Using LDA in CP2K, we search for the thickness of a film with (100) faces that brings the work function of Sc4InN5 (C2/m) to 3.813 eV, accepting any result within 0.010 eV. We did not relax the structures with the same method. They had been relaxed with PBEsol before these calculations. The calculations can be done at 4.6, 9.2, 13.8 and 18.4 Å and at no other settings.

The search begins at 18.4 Å, with a result of 3.742 eV.

The first run already used the setting at the end of the range, and its value came out too low. Only settings on one side remain, so the next run used 13.8 Å, which gave 3.781 eV.

The direction was right, but the step was too short. At 4.6 Å, further along, the result is 3.940 eV.

With the target lying between the results at 4.6 Å and 13.8 Å, the next setting is 9.2 Å, and it yields 3.809 eV.

With 3.809 eV at 9.2 Å, the target is reached, and the search is complete after four runs.